Solving for the biaxial strain in the (10-10) plane at which MgCdSn2O6 (R3) reaches a target band gap

At which biaxial strain in the (10-10) plane does the band gap of MgCdSn2O6 (R3) come to 1.74 eV, within 0.01 eV? We answer this with PBEsol calculations in Quantum ESPRESSO. The available settings are -0.75, 0, +0.75 and +1.5 %. No others can be used.

At 0 %, the first run yields 1.71 eV. The value is too low. With one run, the direction is unclear. We add a run at −0.75 %, with result 1.73 eV. That lies within the tolerance. The search took two runs.